### Screening of crystals of space group R-3m that contain selenium for mean nearest-neighbour distance

The search seeks, among 10 crystals of space group R-3m that contain selenium, one with a mean nearest-neighbour distance of 3.0340 Å to within 0.0400 Å, calculating each candidate in turn with MACE-MPA-0 in MACE. Each candidate's mean atomic mass, known in advance, is given below.

| candidate | mean atomic mass (u) |
|---|---|
| Cs2CdSe2O6 | 57.47 |
| RbGdSe2 | 100.17 |
| SnPbSe2 | 120.96 |
| HgPbSe2 | 141.43 |
| K2CdSe2O6 | 40.41 |
| Zr3Hf2Se10 | 94.69 |
| Sn2SeS | 87.11 |
| SnPb4Se5 | 134.24 |
| Rb2CdSe2O6 | 48.84 |
| Na2CdSe2O6 | 37.48 |

Among crystals of space group R-3m that contain selenium, a higher mean atomic mass has mostly gone with a larger mean nearest-neighbour distance in earlier results. The choice of candidates follows this rule. The first calculation, of K2CdSe2O6, yields 1.9943 Å. To raise the result, SnPbSe2, with a higher mean atomic mass of 120.96 u, is calculated next: 3.0553 Å. The search ends here, as this crystal fulfils the requirement.